## Adjustment of biaxial strain in the (001) plane to obtain a given volume per atom in ZrBr4 (P2/c)

At which biaxial strain in the (001) plane does the volume per atom of ZrBr4 (P2/c) come to 31.7 Å³, within a tolerance of 0.1 Å³? This is established through calculations with rev-vdW-DF2 using Quantum ESPRESSO. Results can be obtained at -3, -1.5, 0, +1.5 and +3 %, and at no other settings.

The first run, at 0 %, gives 32.4 Å³.

The result so far is too high. The relation that stretching a crystal usually gives it more volume determines the side on which the search continues, and the calculation at -3 % yields 31.3 Å³.

A linear estimate based on the last two results places the target near -1.9 %. The run is therefore made at -1.5 %, the closest available setting, and yields 31.7 Å³.

This result meets the target of 31.7 Å³: at -1.5 %, the value is 31.7 Å³. The search required three runs in total.

For reference, the runs are tabulated below in the order of their execution.

```
strain (%),volume per atom (Å³)
0,32.4
-3,31.3
-1.5,31.7
```